At which biaxial strain in the (001) plane does the maximum zone-centre phonon frequency without LO shift of In2AsP (P-4m2) come to 328.9 cm⁻¹, within 0.9 cm⁻¹? Calculations with GFN1-xTB in tblite answer this. Runs are possible at -2.4, -1.2, 0, +1.2 and +2.4 % and at no other setting.

At 0 %, the first calculation gives 326.3 cm⁻¹. That is below the target, but one point does not tell which way to go. A run at -1.2 % gives 331.0 cm⁻¹. The target of 328.9 cm⁻¹ falls between the results of neighbouring settings -1.2 % and 0 %. Neither of these is within the tolerance, and there is no setting in between, so the search stops here. The closer of the two is -1.2 %, with 331.0 cm⁻¹. On a straight line between the two results, 328.9 cm⁻¹ would be reached at about -0.7 %.